## Screening crystals of three elements for a chosen volume per atom

The question here is which of 12 crystals of three elements has a volume per atom of 9.8 Å³, within 0.7 Å³. We calculate the volume per atom one candidate at a time with PBEsol in VASP 6.6.1.

Here is the mean atomic mass of each candidate, known before the search starts.

\begin{tabular}{lr}
\hline
candidate & mean atomic mass (u) \\
\hline
ZrNbB4 (P6/mmm) & 38 \\
Zn3SnO (Pm-3m) & 66 \\
LaAgS2 (Cc) & 78 \\
Tl2SbP3 (P-4m2) & 104 \\
BeGe2O3 (P-3m1) & 34 \\
K2AuH3 (P-6m2) & 46 \\
Zr2TeS (R-3m) & 86 \\
In2CdS4 (spinel) & 67 \\
HgPbBr6 (Fm-3m) & 111 \\
InSbSe4 (C2) & 92 \\
AuIrO2 (R-3m) & 105 \\
SrNbO3 (cubic perovskite) & 46 \\
\hline
\end{tabular}

Earlier results for crystals of three elements show that those with a higher mean atomic mass mostly have a larger volume per atom, and we use this to guide the choice.

1. We start with InSbSe4, and its volume per atom comes out as 27.2 Å³.
2. Too high. ZrNbB4, whose mean atomic mass is 38 u, is lower in mean atomic mass and gives 9.6 Å³.

This is the crystal we were looking for, so the search ends here.